Which of 15 crystals of four elements has a minimum direct gap of 0.993 eV, within 0.100 eV? We calculate the minimum direct gap with PBEsol in VASP, one candidate at a time. For each candidate we already have the formation energy from previous calculations:

```
candidate             formation energy (eV/atom)
Ag2GePbSe4 (I-4)                          -0.175
SbAs3Te5Se (Cm)                           -0.054
SrSn2PbO6 (Fm-3m)                         -1.883
MgSnAsP (I2_12_12_1)                      -0.279
Sc3Al3InN7 (I4mm)                         -1.347
YScH6O6 (P-6)                             -1.983
BaFe2SnO6 (R3)                            -1.727
Ga2InB2As5 (I-4m2)                         0.045
NaPCO (R3m)                               -0.464
Ti2Pt2SiGe (P-4m2)                        -0.944
Zn2CdTeS2 (P3m1)                          -0.546
Rb2BrClO6 (Cm)                            -0.812
Zn2SbAsO7 (C2/m)                          -1.364
YSc2AlO6 (Cm)                             -3.384
NbZn2AsO7 (C2/m)                          -1.806
```

In earlier results for crystals of four elements, the formation energy and the minimum direct gap mostly move in opposite directions, so a higher formation energy points to a smaller minimum direct gap. This guides the choice.

A first calculation for Ga2InB2As5 gives 0.220 eV. The value lies below the target. We therefore choose a crystal with a lower formation energy, namely NaPCO (-0.464 eV/atom), which gives 3.116 eV. Drawing a straight line through the previous two points, the target should be near a formation energy of -0.091 eV/atom. The nearest remaining candidate is SbAs3Te5Se, at -0.054 eV/atom, which gives 0.258 eV. The linear estimate from the last two results is a formation energy of about -0.159 eV/atom. The closest remaining candidate is Ag2GePbSe4, with -0.175 eV/atom, and it yields 0.971 eV. That is close enough to 0.993 eV, and the search among the crystals is complete.